Here the goal is a maximum zone-centre vibration frequency of 409 cm⁻¹ for Al3As2P (Cm), to within 1 cm⁻¹, by adjusting the share of As replaced by Sb. I did the calculations with PET-OMAD-S in UPET. I can only run the calculations at 0, 25, 50 and 75 %, so the answer has to come from one of those settings.

My first run was at 50 %, which gives 411 cm⁻¹.

This is above the target, but one run isn't enough to know where to go, so the second run was at 75 %, giving 408 cm⁻¹. This is close enough to 409 cm⁻¹, so no further runs were needed.